Using GPAW with PBEsol, the work function is calculated for one candidate at a time, to find which of 9 films with (010) faces that contain germanium has a value of 4.099 eV, within 0.060 eV.

Earlier calculations give the mean nearest-neighbour distance for every candidate, as shown in the following table.

\begin{tabular}{lrrr}
\hline
candidate & crystal structure & film & mean nearest-neighbour distance (Å) \\
\hline
Si6GeC(010) & Cm & 9.1 Å & 2.119 \\
Ni2SiGe(010) & Pmn2\_1 & 15.8 Å & 2.301 \\
WSiGe(010) & Pmmn & 4.0 Å & 2.566 \\
NiPtSiGe(010) & Pmc2\_1 & 5.9 Å & 2.326 \\
MgScGe2(010) & Amm2 & 6.1 Å & 2.634 \\
YAlGe(010) & Cmcm & 5.2 Å & 2.848 \\
NiPdGe2(010) & Pmc2\_1 & 18.0 Å & 2.393 \\
CdCuGe(010) & Ima2 & 9.5 Å & 2.529 \\
Ba6SiGe3Sb2(010) & – & 8 Å, Sb at the surface & 2.996 \\
\hline
\end{tabular}

Among films with (010) faces that contain germanium, the work function has mostly been found to decrease as the mean nearest-neighbour distance becomes larger in earlier results, so this helped decide which candidate to try next.

1. The search starts with Ba6SiGe3Sb2(010), which gives 3.207 eV.
2. This is too low, so the next candidate has a smaller mean nearest-neighbour distance: MgScGe2(010), with 2.634 Å. It gives 4.069 eV.

This result is close enough to the target of 4.099 eV, so the search ends with this crystal after two runs.